## Finding the biaxial strain in the (111) plane that gives MgO (rock salt) a chosen band gap

We look for the biaxial strain in the (111) plane that gives MgO (rock salt) a band gap of 6.358 eV, to within 0.030 eV. Each run is an HSE06@PBE calculation in GPAW 26.7.0. Before these calculations, the crystal structures had been relaxed with another method, PBE. The choice of settings is fixed. Calculations can be done at -1.6, -0.8, 0, +0.8 and +1.6 %, and at no other values.

First try: 0 %. This gives 6.239 eV. This falls short of the target. A single point cannot show the way. At +0.8 %, the second run gives 6.058 eV.

By a straight line through the last two points, the target lies at about -0.53 %. The run at -0.8 %, the nearest setting, gives 6.352 eV. It meets the tolerance. In total the search took three runs.